### Selecting from films that contain sulfur by ionisation energy

Which of 14 films that contain sulfur has an ionisation energy of 3.97 eV, within 0.10 eV? We calculate the ionisation energy one candidate at a time with PBEsol in VASP 6.6.1.

Earlier calculations give the mean nearest-neighbour distance of each candidate, listed below.

| candidate | crystal structure | film | mean nearest-neighbour distance (Å) |
|---|---|---|---|
| Mg4TeS3(11-20) | P3m1 | 8.3 Å | 2.432 |
| Hg5TeSe2S2(100) | Imm2 | 8.7 Å | 2.567 |
| MgCdSeS(11-20) | P3m1 | 4.2 Å | 2.431 |
| In2TeS(100) | Pmn2_1 | 4.2 Å | 2.658 |
| PbS(11-20) | P6_3mc | 8.2 Å | 2.743 |
| ZrS2(010) | P2_1/c | 9.5 Å | 2.453 |
| Cd2As2SO6(110) | – | 11 Å, S at the surface | 1.835 |
| Sn2TeS(010) | Cm | 4.3 Å | 2.699 |
| Hf3S2O4(101) | – | 9 Å, S at the surface | 2.236 |
| Na4SeS(101) | P4/mmm | 7.7 Å | 2.817 |
| Ag2S(100) | Cmcm | 4.7 Å | 2.355 |
| CdZnS2(11-20) | P3m1 | 3.9 Å | 2.296 |
| BaS(11-20) | NiAs type | 4.4 Å | 2.946 |
| KSbS2(001) | C2/c | 14.6 Å | 2.609 |

Among films that contain sulfur, a larger mean nearest-neighbour distance has mostly gone with a lower ionisation energy in earlier results, which helps us decide what to try.

For KSbS2(001), the first candidate, we obtain 4.71 eV. We need to come down, so we try a larger mean nearest-neighbour distance: Na4SeS(101) at 2.817 Å, which gives 4.03 eV. Na4SeS(101) gives 4.03 eV, which meets the target of 3.97 eV. We needed two runs to get there.